The question is which of 11 films that contain phosphorus has an ionisation energy of 2.061 eV, within 0.020 eV. Candidates were calculated one after another with WC using SIESTA 5.4.2. The geometries were taken from an earlier relaxation with r2SCAN.

For each candidate, the band gap is known from previous calculations and is shown in the table below.

| candidate | crystal structure | film | band gap (eV) |
|---|---|---|---|
| In2AsP(11-20) | R3m | 8.5 Å | 1.178 |
| ZnIn4P4S(11-20) | R3m | 6.2 Å | 0.727 |
| ZnSnAsP(010) | Cc | 8.1 Å | 0.648 |
| K4HgP2(11-20) | R-3m | 14.0 Å | 0.595 |
| In3SbAsP(010) | Cm | 8.9 Å | 1.068 |
| In5Sb2AsP2(11-20) | R3m | 6.5 Å | 0.479 |
| Al3GaIn2As3P3(010) | Cm | 12.1 Å | 1.147 |
| In3As2P(100) | Imm2 | 4.3 Å | 1.740 |
| Ga5As3P2(100) | Imm2 | 7.9 Å | 1.114 |
| In5As4P(11-20) | R3m | 4.3 Å | 1.713 |
| Al3AsPN(11-20) | P3m1 | 3.7 Å | 1.654 |

In the search, use was made of the tendency, seen in earlier results for films that contain phosphorus, of a larger band gap to go mostly with a higher ionisation energy. The calculation for In5As4P(11-20), taken first, gave 5.174 eV. A crystal with a smaller band gap was needed after this high value, and K4HgP2(11-20), at 0.595 eV, was calculated, giving 2.074 eV. This crystal is thus the one that was looked for, and no further candidates were calculated.